For LuMg (CsCl type), we look for the share of Lu replaced by Sc that gives a lattice parameter c of 6.231 Å within 0.010 Å, using LDA calculations in GPAW 26.7.0. The setup permits runs at 0, 33.3, 66.7 and 100 %. No intermediate or further settings enter the calculation.

The first run, at 33.3 %, gives 6.209 Å. We are below the target and do not yet know the direction, so we probe 100 %. The result is 6.085 Å.

The last step goes the wrong way, so we move to 0 %, on the other side. It gives 6.266 Å. The search ends without a match. Settings 0 % and 33.3 % sit next to each other and their results enclose 6.231 Å, yet both miss the tolerance. The nearer one is 33.3 % at 6.209 Å. Interpolating linearly between them gives roughly 20 %.